This memo covers a search through 11 crystals of four elements for an elastic constant C12 of 91 GPa, with a tolerance of 7 GPa. I run LDA calculations in VASP on one candidate at a time. The table below lists the volume per atom of each candidate from earlier calculations.

```
candidate   structure  volume per atom (Å³)
Be3CdSe3S         R3m                18.307
Hf2AgIrSn2        R3m                20.749
ZnCdSeS           R3m                22.833
ScAlCu2O4       P-3m1                10.952
NaTaSeS         P-6m2                18.067
Cd2Sn2Se3S        R3m                23.120
ScGaCu2O4       P-3m1                11.428
CrWMo2N4        P-3m1                 9.293
FeCoRuSi        F-43m                11.355
AlGaSbP          P3m1                23.784
ScInCu2O4       P-3m1                12.747
```

Earlier results for crystals of four elements show that those with a larger volume per atom mostly have a lower elastic constant C12. This relation guides the choice among the candidates. The first candidate is Be3CdSe3S, with an elastic constant C12 of 50 GPa. Since the result is below the target, I picked a crystal with a smaller volume per atom: ScInCu2O4, at 12.747 Å³. It gives 83 GPa. A linear estimate from the last two results points to a volume per atom near 11.399 Å³. The closest remaining crystal is ScGaCu2O4, at 11.428 Å³, which gives 88 GPa. The result meets the target value 91 GPa, so this is the crystal I was looking for.